The search covers 14 crystals that contain magnesium, with the aim of finding a band gap of 1.40 eV (tolerance 0.10 eV). Candidates were calculated one after another with WC in Quantum ESPRESSO 7.5. Structural relaxation was carried out beforehand with PBEsol. The candidates and their known values of mean atomic mass are given in the table below.

| candidate | structure | mean atomic mass (u) |
|---|---|---|
| Mg2Sn | antifluorite | 55.77 |
| MgZnHgTe3 | P3m1 | 112.18 |
| Mg3ZnSe2S2 | Fmm2 | 45.04 |
| MgZnO2 | P-4m2 | 30.42 |
| Mg3Zn5O8 | Cm | 32.99 |
| MgMoN2 | P6_3/mmc | 37.07 |
| MgCd3Se2S2 | Cm | 72.95 |
| MgSiN2 | Pna2_1 | 20.10 |
| MgZn5O6 | P3m1 | 37.27 |
| MgNi2O3 | P-3m1 | 31.61 |
| Mg2SiGeO6 | Cc | 24.53 |
| MgTiO3 | R-3 | 24.03 |
| Mg4SbNCl2 | I-4m2 | 37.99 |
| Mg4CdO5 | Immm | 28.96 |

The choice of candidates relied on earlier results for crystals that contain magnesium, in which the band gap is mostly smaller where the mean atomic mass is higher.

The first candidate is Mg2Sn, with a band gap of 0.00 eV.

To raise the result, a candidate with a lower mean atomic mass was selected: MgZnO2, with 30.42 u. It gives 1.86 eV.

The linear estimate from the last two results is a mean atomic mass of about 36.69 u. The closest remaining candidate is MgMoN2, with 37.07 u, and it yields 0.75 eV.

Linear estimate: a mean atomic mass of about 33.18 u. Nearest remaining candidate: Mg3Zn5O8, with 32.99 u. Result: 1.43 eV.

With this result within the tolerance, the search is complete. It required four runs.